## Films that contain aluminium: selection by electron affinity

The electron affinity of 15 films that contain aluminium is calculated one by one with r2SCAN (VASP) until one reaches 1.4 eV within 0.1 eV.

Earlier calculations give the following band gap for the candidates.

```json
[
  {"candidate": "Al3SbAs2(110)", "crystal structure": "–", "film": "12 Å, Sb at the surface", "band gap (eV)": 0.721},
  {"candidate": "K2NaAlF6(110)", "crystal structure": "Fm-3m", "film": "11.5 Å", "band gap (eV)": 6.432},
  {"candidate": "ScAlN2(010)", "crystal structure": "Pna2_1", "film": "6.8 Å", "band gap (eV)": 2.952},
  {"candidate": "Al2GaBi3(010)", "crystal structure": "Imm2", "film": "13.5 Å", "band gap (eV)": 0.310},
  {"candidate": "AlGa4P5(100)", "crystal structure": "Imm2", "film": "5.8 Å", "band gap (eV)": 0.738},
  {"candidate": "AlInBSb3(010)", "crystal structure": "Cm", "film": "4.2 Å", "band gap (eV)": 1.392},
  {"candidate": "Al2In2P3N(11-20)", "crystal structure": "P3m1", "film": "7.7 Å", "band gap (eV)": 1.471},
  {"candidate": "Li3Al2GaO6(010)", "crystal structure": "C2/m", "film": "12.8 Å", "band gap (eV)": 4.179},
  {"candidate": "AlBN2(11-20)", "crystal structure": "R3m", "film": "4.3 Å", "band gap (eV)": 1.627},
  {"candidate": "Al3GaO6(11-20)", "crystal structure": "R-3", "film": "4.9 Å", "band gap (eV)": 4.082},
  {"candidate": "Al4GeO8(001)", "crystal structure": "C2/m", "film": "15.1 Å", "band gap (eV)": 2.777},
  {"candidate": "AlInP2(11-20)", "crystal structure": "R3m", "film": "6.0 Å", "band gap (eV)": 0.943},
  {"candidate": "Al2GaSb3(010)", "crystal structure": "Imm2", "film": "13.1 Å", "band gap (eV)": 0.817},
  {"candidate": "Al2GaAs2P(010)", "crystal structure": "Imm2", "film": "5.9 Å", "band gap (eV)": 0.785},
  {"candidate": "InAlSb2(11-20)", "crystal structure": "R3m", "film": "9.0 Å", "band gap (eV)": 1.079}
]
```

The choice of candidates relies on earlier results for films that contain aluminium, in which a larger band gap has mostly come with a smaller electron affinity.

Start with Al2GaSb3(010): 4.1 eV.

Above target, so larger band gap next: Li3Al2GaO6(010), band gap 4.179 eV, gives 2.1 eV.

Too high, so the search moves to a larger band gap. K2NaAlF6(110), with 6.432 eV, gives 1.4 eV.

That meets the target of 1.4 eV, so this crystal is the one looked for. Stopped after three runs.